The task: find the share of P replaced by N that gives In4AsP3 (P-43m) a density of 5.270 g/cm³, within 0.090 g/cm³. We calculate with PBEsol in GPAW. We can run the calculation only at 0, 33.3, 66.7 and 100 %.

The search starts at 33.3 %, with a result of 5.480 g/cm³.

The result lies too high. A single run cannot show the trend. We test 0 % and get 5.006 g/cm³.

The search ends without a match. Results for 0 % and 33.3 % bracket the target of 5.270 g/cm³, but both miss the tolerance. We report 33.3 % as the closest, at 5.480 g/cm³. Linear interpolation puts the target near 19 %.